At which biaxial strain in the (001) plane does the band gap of MgAl2Se2S2 (I4_1md) reach 1.383 eV, within 0.020 eV? We answer this with PBEsol calculations in GPAW. Only a fixed set of settings can be used. These are 0, +1.2, +2.4 and +3.6 %.

The first setting is 0 %. It gives 1.726 eV. The first setting lies at the end of the range. Its value is too high. So the search continues on the one side that is left, with +1.2 %. This gives 1.614 eV. Fit a straight line to the last two points. It predicts the target at about +3.7 %. So we try +3.6 %, which gives 1.370 eV. That is within the tolerance, so the search stops here.